This search asks at which biaxial strain in the (110) plane the volume per atom of GeO2 (Fd-3m) reaches 21.546 Å³, within 0.050 Å³. PET-OMat-S calculations in UPET 0.3.1 answer it. Runs exist only at the following settings: -2, -1, 0, +1 and +2 %.

Starting at −1 %, the calculation gives 21.012 Å³. Because the value is too low and stretching a crystal usually gives it more volume, the search chooses +1 % next. That run returns 21.449 Å³. The result approaches the target but stops short, so we push on to +2 % and get 21.675 Å³. No setting meets the target. The results at +1 % and +2 %, two neighbouring settings, bracket 21.546 Å³, but neither lies within the tolerance. The closest is +1 %, with 21.449 Å³, and a straight line between the two results reaches the target at about +1.4 %.

The table below gives each run in the sequence in which it took place.

| strain (%) | volume per atom (Å³) |
|---|---|
| −1 | 21.012 |
| 1 | 21.449 |
| 2 | 21.675 |